The band gap should be 3.3 eV, within 0.3 eV. Candidates: 9 crystals that contain fluorine, calculated in turn with RPBE in VASP. The calculations used structures previously relaxed with PBE.

The mean atomic mass is already known for every candidate:

```
candidate	structure	mean atomic mass (u)
CuBF4	Cmcm	25.06
Cs2ZrCl2F4	P4/mmm	55.99
AgBF4	Cmcm	32.45
CaLiAlF6	P-31m	20.89
SnF2	P4_12_12	52.24
Cs2ZrBr2F4	P4/mmm	65.87
Cs2ZrI2F4	P4/mmm	76.32
NaBF4	Cmcm	18.30
LiBF4	Cmcm	15.62
```

The choice of candidates follows a trend seen earlier for crystals that contain fluorine. Those with a higher mean atomic mass mostly have a smaller band gap.

Run 1, NaBF4: 8.1 eV.

Too high. SnF2, whose mean atomic mass is 52.24 u, is higher in mean atomic mass and gives 3.4 eV.

This crystal meets the target within the tolerance. The search stops here.